### The pressure at which WTeO6 (P4/mmm) attains a prescribed lattice parameter a

We determine the pressure for which the lattice parameter a of WTeO6 (P4/mmm) comes to 3.7314 Å, within 0.0040 Å, by a sequence of calculations with r2SCAN in VASP 6.6.1. At settings other than 0, 5, 10 and 15 GPa, no runs could be done.

The search begins at 0 GPa, where the result is 3.7816 Å. The current result is too high, and pressure usually shortens the lattice parameters. This fixes the side on which the next setting is chosen. At 5 GPa the calculation gives 3.7558 Å. A straight line through the last two runs reaches the target at about 9.7 GPa. The nearest available setting is 10 GPa, which gives 3.7326 Å. This result is close enough to the target of 3.7314 Å, so the search stops here, after three runs in total.